Goal: a heat capacity at 300 K of 25.24 J/(K·mol of atoms) for CsF (rock salt), within 0.06 J/(K·mol of atoms), by tuning the pressure. Calculations: PET-OMAD-S in UPET 0.3.1. The settings open to me are 0, 1, 2 and 3 GPa, and nothing else.

At 3 GPa the result is 24.65 J/(K·mol of atoms).

My starting point was already at the end of the range, and the result there was too low. That leaves only one direction to go, so the next run was 2 GPa, which gave 24.92 J/(K·mol of atoms).

By a straight line through the last two results, the target lies at about 0.8 GPa. I ran the nearest setting, 1 GPa, and got 25.25 J/(K·mol of atoms).

This is within tolerance, so the search ends after three runs.